Among 10 crystals that contain boron, one is to be found whose formation energy equals −1.30 eV/atom within a tolerance of 0.07 eV/atom. The candidates are calculated one after another, with rVV10 in the unnamed code.

The mean nearest-neighbour distance of each candidate is known from earlier calculations and is listed in the table below.

| candidate | structure | mean nearest-neighbour distance (Å) |
|---|---|---|
| B3SbP4 | Amm2 | 1.979 |
| ScBN2 | P-3m1 | 1.857 |
| AlB5N6 | P-6m2 | 1.531 |
| B2AsN | P-6m2 | 1.767 |
| AlGaBN3 | Amm2 | 1.639 |
| AlB5N6 | P-62m | 1.493 |
| BN | P6_3/mmc | 1.452 |
| ScAl2B3N6 | P-6m2 | 1.721 |
| B2AsN | P-3m1 | 1.711 |
| InB2N3 | Fmm2 | 1.572 |

Earlier results for crystals that contain boron show that those with a larger mean nearest-neighbour distance mostly have a higher formation energy. This is used to guide the choice of the next candidate. B2AsN (P-6m2) is calculated first. The result is 0.67 eV/atom. This is too high, so a crystal with a smaller mean nearest-neighbour distance is taken next: BN, whose mean nearest-neighbour distance is 1.452 Å. It gives −1.32 eV/atom. The value of −1.32 eV/atom for BN is close enough to the target, so no further candidates are calculated.